We want to find the biaxial strain in the (0001) plane at which Zr3Ti2Pb5O15 (R3m) has a strain normal to the plane of -1.15 %, give or take 0.20 %. To do so, we run calculations with MACE-MPA-0 in MACE. The calculations can only be carried out at a fixed set of settings, namely -2.4, -1.2, +1.2 and +2.4 %.

The search opens at -2.4 %, with a result of 1.78 %. The value so far is too high. Since a crystal that is stretched in a plane usually gets thinner across it, the next setting to try is -1.2 %, on the side this points to. It gives 0.86 %. Drawing a straight line through the two most recent results points to about +1.4 %. We take the closest setting, +1.2 %, and get -0.81 %. The result has moved toward the target but has not reached it, so we continue to +2.4 % and get -1.57 %. No available setting hits the target. The neighbouring settings +1.2 % and +2.4 % bracket -1.15 %, yet both results miss it by more than the tolerance allows. The nearest is +1.2 %, which gives -0.81 %, and a linear estimate between them places the target at roughly +1.7 %.

The table below lists every run described above, in the order in which it was carried out.

| strain (%) | normal strain (%) |
|---|---|
| -2.4 | 1.78 |
| -1.2 | 0.86 |
| 1.2 | -0.81 |
| 2.4 | -1.57 |